The aim is to find the biaxial strain in the (010) plane that gives BaZr2PbO6 (Pmm2) a density of 6.858 g/cm³, to within 0.030 g/cm³. We run calculations with PET-OMat-S+D3(BJ) in UPET 0.3.1 to find it. The runs are limited to -3, -1.5, 0, +1.5 and +3 %.

At 0 %, the first run gives 6.980 g/cm³. The result was too high, so the setting had to change. From physics, stretching a crystal usually lowers its density. This points to +1.5 %, which gave 6.838 g/cm³. That is close enough to the target of 6.858 g/cm³. The search stops here.